**Locating the biaxial strain in the (001) plane that yields a desired volume per atom for CrFeCl4 (Cm)**

At which biaxial strain in the (001) plane does the volume per atom of CrFeCl4 (Cm) reach 20.3 Å³, within 0.1 Å³? We answer this with rev-vdW-DF2 calculations in VASP 6.6.1. Calculations are available only at -2.4, -1.2, 0, +1.2 and +2.4 %.

A first calculation at 0 % returns 21.0 Å³.

−2.4 % is chosen next because the value is too high and stretching a crystal usually gives it more volume. This run gives 20.4 Å³. This lies within the tolerance, and the search ends after two runs.